Out of 11 crystals that contain manganese, one with a Fermi velocity of 3.04 ×10⁵ m/s is wanted, within 0.10 ×10⁵ m/s. The Fermi velocity of each candidate is calculated separately, with revTPSS in VASP. The calculations were performed on crystal structures previously relaxed with PBEsol.

The table below lists the mean atomic mass of each candidate, which is already known.

```
candidate,structure,mean atomic mass (u)
MnNiRhGe,F-43m,72
MnInNiPt,F-43m,106
Mn3Ga,I4/mmm,59
MnInNiAu,F-43m,106
MnCdCoSi,P4mm,64
MnAs,NiAs type,65
MnPbAsP,P3m1,92
MnFeCoNi,Pmmm,57
MnNi2Sn,Heusler,73
MnSb,NiAs type,88
MnInNiIr,F-43m,105
```

Among crystals that contain manganese, a higher mean atomic mass has mostly gone together with a higher Fermi velocity in earlier results, and the search uses this to choose the next candidate.

A first calculation for MnAs gives a Fermi velocity of 3.60 ×10⁵ m/s.

This is too high, so the next candidate has a lower mean atomic mass: Mn3Ga, whose mean atomic mass is 59 u. It gives 3.10 ×10⁵ m/s.

That value is close enough to 3.04 ×10⁵ m/s, so this crystal is the one sought, found after two runs.